A target maximum zone-centre phonon frequency without LO shift among crystals with the Heusler structure

Let's find which of 11 crystals with the Heusler structure reaches a maximum zone-centre phonon frequency without LO shift of 194 cm⁻¹, within 9 cm⁻¹. The maximum zone-centre phonon frequency without LO shift of each candidate comes from PET-MAD-S 1.6 in UPET, one at a time. From earlier calculations, we already know the volume per atom of each candidate:

```
candidate  volume per atom (Å³)
Lu2TlAg                   23.54
Cu2AgRh                   13.48
Li2CdGe                   16.31
Sr2AuP                    26.37
Li2CdSn                   18.41
NbWMo2                    16.28
CdAg2Sn                   20.14
Ca2AuP                    22.54
ScAg2Au                   18.05
Li2CdPb                   19.59
Li2CuP                    12.15
```

Earlier results for crystals with the Heusler structure show that those with a larger volume per atom mostly have a lower maximum zone-centre phonon frequency without LO shift. That gives us a way to choose the next candidate.

We start with Li2CuP, and its maximum zone-centre phonon frequency without LO shift comes out at 424 cm⁻¹. The result is above the target, so we pick a crystal with a larger volume per atom, namely Ca2AuP at 22.54 Å³, and get 193 cm⁻¹. So this crystal is the match, and the search ends after two runs.